Target density of Ta2Co3Mo3 (Amm2): search over pressure

For Ta2Co3Mo3 (Amm2), the pressure is to be found at which the density equals 12.059 g/cm³ to within 0.030 g/cm³. The question is answered by calculations with PET-OMat-S, using UPET. No settings other than 0, 2.5, 5, 7.5 and 10 GPa were considered in the calculations.

First, a run at 10 GPa is performed, giving 12.329 g/cm³.

The next run used 5 GPa, which gave 12.077 g/cm³. This setting was chosen on the side indicated by physics, since pressure raises the density and the preceding value was too high. The target 12.059 g/cm³ is thereby reached within the tolerance, and no further runs were made.